For BaTiO3 (cubic perovskite), the band gap depends on the biaxial strain in the (001) plane. We look for the setting that gives 3.165 eV, within 0.008 eV, using B3LYP in VASP. A different method, PBE, was used to relax the structures first. Only a fixed set of settings can be run: -1.2, 0, +1.2 and +2.4 %.

The search begins at +1.2 %, and this run gives 3.239 eV. That is too high. One run does not show which way to go, so a second run follows at -1.2 %. It gives 3.317 eV. A straight line through the last two runs reaches the target at about +3.5 %. The nearest available setting is +2.4 %, which gives 3.164 eV. That is close enough to 3.165 eV, and we can stop here.